The question is simple: for which biaxial strain in the (0001) plane does the maximum zone-centre phonon frequency without LO shift of NiCl2 (R-3m) come to 271.1 cm⁻¹, within a margin of 0.9 cm⁻¹? Calculations with r2SCAN+rVV10 in VASP 6.6.1 supply the answer. The choice is limited, as the calculations can be carried out only at -2, -1, 0, +1 and +2 %.

The first run, at 0 %, gives 276.7 cm⁻¹. Too high, then. Since one result says nothing about the direction of change, a further run follows at +2 %, producing 268.9 cm⁻¹.

A straight line through the last two runs reaches the target at about +1.4 %. The nearest available setting is +1 %, which gives 271.1 cm⁻¹. That lies within the tolerance, and no further runs are needed.

The full sequence of calculations, as described above, is set out in the table below.

| strain (%) | max. phonon at Γ, no LO shift (cm⁻¹) |
|---|---|
| 0 | 276.7 |
| 2 | 268.9 |
| 1 | 271.1 |